Which of these 13 crystals of three elements has a maximum atomic spin moment of 1.11 μB, within 0.20 μB? We calculate the maximum atomic spin moment with PBE+U in VASP, one candidate at a time.

The table below lists the volume per atom of each candidate, taken from earlier calculations.

```
candidate,structure,volume per atom (Å³)
Tl5CoF8,R-3m,22.56
LiGdO2,Pnma,13.25
Cr2Ni3O8,Cmce,10.91
Gd3Ni6Si2,Im-3m,15.62
CaNiF5,C2/c,14.34
Gd2AgGe3,Fmmm,21.96
LiFeF3,Cmc2_1,11.64
Na5VF8,R-3m,14.97
EuCuP2,Pnma,19.34
SrV4O10,P-1,13.53
V3AgF10,Fdd2,14.77
Ba3Mn2O6,R-3c,15.55
Gd2Ir3Pb5,Cmc2_1,23.73
```

For crystals of three elements, earlier results give a useful rule: the volume per atom and the maximum atomic spin moment mostly rise together, so a larger volume per atom points to a larger maximum atomic spin moment. We let this guide the search.

1. The search starts at Na5VF8, and the maximum atomic spin moment we obtain is 1.90 μB.
2. That is too high, so we turn to a crystal with a smaller volume per atom: SrV4O10, with 13.53 Å³. It gives 1.01 μB.

This crystal meets the target of 1.11 μB within the tolerance, so it is the one we were looking for. The search took two runs.